Band gap of Ga2O3 (R-3c) as a function of pressure

The aim is to find the pressure at which Ga2O3 (R-3c) has a band gap of 2.59 eV, within 0.01 eV. Method: PBE+D3(BJ) in SIESTA. Runs are possible only at the following settings: 0, 1.5, 3 and 6 GPa.

At 0 GPa the result is 2.30 eV. Starting at the extreme setting left a value that is too low. Every remaining setting lies on one side. The next run uses 3 GPa and gives 2.44 eV. A straight line through the last two runs reaches the target at about 6.2 GPa. The nearest available setting is 6 GPa, which gives 2.59 eV. This is within the tolerance of the target, so the search ends.